The question addressed here is which of 10 crystals of space group Amm2 that contain silicon reaches a minimum optical phonon frequency of 50.3 cm⁻¹, with a tolerance of 4.0 cm⁻¹. It is answered by calculating the minimum optical phonon frequency with PET-OMat-S in UPET, candidate by candidate. Earlier calculations provide the mean nearest-neighbour distance for every candidate, as given in the following table.

| candidate | mean nearest-neighbour distance (Å) |
|---|---|
| NiPd5Si2Ge | 2.425 |
| PdIrSi | 2.386 |
| CoPdSi | 2.335 |
| ZrMoSi3Ge | 2.699 |
| ZrTiVSi3 | 2.639 |
| Hf3WSi8 | 2.552 |
| Si7Sn | 2.392 |
| ScNbSi2 | 2.662 |
| W2Si3Ge | 2.628 |
| La2CoPdSi4 | 2.552 |

Among crystals of space group Amm2 that contain silicon, earlier results indicate that a larger mean nearest-neighbour distance mostly goes with a higher minimum optical phonon frequency. The choice of candidates follows this trend. The initial calculation, for NiPd5Si2Ge, returns 38.1 cm⁻¹. This lies below the target. With its larger mean nearest-neighbour distance of 2.552 Å, La2CoPdSi4 is calculated next and gives 49.0 cm⁻¹. The deviation from the target is within the tolerance, which identifies this crystal as the one sought.